The target is a uniaxial stress of 0.73 GPa for NbMoS4 (P-6m2), with a tolerance of 0.20 GPa, and the setting to be varied is the strain along [11-20] under uniaxial stress. The calculations are done with GFN1-xTB in tblite. It should be kept in mind that the runs are restricted to the settings -1.5, -0.75, +0.75 and +1.5 %.

The search begins at -0.75 %, where the result is -0.88 GPa.

So far the value is too low. Since more stretching needs more tensile stress, the next setting should lie on the side that corrects this, and +0.75 % was chosen. It gave 0.85 GPa.

This is within the tolerance, and the search ends here after two runs.

A closer estimate follows from interpolating between the runs, which gives about +0.646 % for exactly 0.73 GPa.